One at a time, candidates from 12 crystals of the Cu3Au type are calculated with PET-MAD-S 1.6 in UPET 0.3.1, until one shows a Young's modulus of 107.56 GPa within 4.00 GPa. The table below lists the mean nearest-neighbour distance of every candidate, taken from earlier calculations.

| candidate | mean nearest-neighbour distance (Å) |
|---|---|
| ThY3 | 3.581 |
| Th3Y | 3.556 |
| Pd3Sn | 2.832 |
| AuPd3 | 2.808 |
| AuPt3 | 2.819 |
| Cu3Ag | 2.638 |
| Pt3Sn | 2.841 |
| CaBi3 | 3.512 |
| Al3Ag | 2.834 |
| ZrCd3 | 3.099 |
| CdPt3 | 2.835 |
| YIn3 | 3.262 |

For crystals of the Cu3Au type, earlier results suggest that the Young's modulus is mostly lower where the mean nearest-neighbour distance is larger. The choice of candidates follows this trend.

1. The search starts with CaBi3, whose Young's modulus comes out as 16.52 GPa.
2. Too low, so AuPd3 is tried next, with a smaller mean nearest-neighbour distance of 2.808 Å. Its result is 105.66 GPa.

With this result the target is met, and the search among the crystals is complete.